At which pressure does the band gap of GeC (wurtzite) reach 2.988 eV, within 0.020 eV? This section answers the question with GFN1-xTB calculations in tblite. Calculations are available only at 0, 1.5, 3 and 4.5 GPa.

The search starts at 1.5 GPa, where the result is 3.089 eV. Since the result is too high and its dependence on the setting is not yet known, a second run follows at 3 GPa. It yields 3.193 eV. A straight line through the last two runs reaches the target at about 0.0 GPa. The nearest available setting is 0 GPa, which gives 2.983 eV. The value falls within the tolerance, which ends the search after three runs.

All runs described in this section are collected in the following table, in the order in which they were performed.

```
pressure (GPa),band gap (eV)
1.5,3.089
3,3.193
0,2.983
```